Search of crystals of space group P-3m1 for a crystal of given formation energy

Using LDA in Quantum ESPRESSO, I calculate the formation energy of one candidate at a time, looking among 12 crystals of space group P-3m1 for a value of -0.7638 eV/atom within 0.0900 eV/atom.

For each candidate, the volume per atom is already known from earlier calculations:

```
candidate  volume per atom (Å³)
RuMo                      14.14
Al3NiRu2                  12.37
AlIn2As3                  20.59
VCrMo2N4                   8.88
AlCo2Pb2                  18.17
ScGaCu2O4                 11.35
ScInCu2O4                 12.62
ScAlCu2O4                 10.89
Nb4Al2CN                  13.81
Na3LiS4                   19.17
Sn3C                      22.89
LiFeS2                    13.27
```

For crystals of space group P-3m1, earlier results show volume per atom and formation energy mostly rising together: a larger volume per atom usually means a higher formation energy. I pick candidates accordingly.

1. The search begins with Sn3C, with a formation energy of 0.7308 eV/atom.
2. Too high. I pick AlCo2Pb2, with a smaller volume per atom of 18.17 Å³, and get 0.1018 eV/atom.
3. A linear estimate places the target at about 11.67 Å³ in volume per atom. Among the remaining crystals, ScGaCu2O4 (11.35 Å³) is nearest. Its result is -2.0982 eV/atom.
4. A straight line through the last two results puts the target at a volume per atom of about 15.49 Å³. Of those left, RuMo comes nearest (14.14 Å³), and it gives 0.1174 eV/atom.
5. Fitting a straight line to the last two results gives a volume per atom of about 13.03 Å³. The nearest candidate left is LiFeS2, at 13.27 Å³, which gives -0.9365 eV/atom.
6. Drawing a straight line through the last two points, I expect the target at a volume per atom of roughly 13.41 Å³. I pick Nb4Al2CN (13.81 Å³) and get -0.7593 eV/atom.

It matches the target of -0.7638 eV/atom, and I stop after six runs.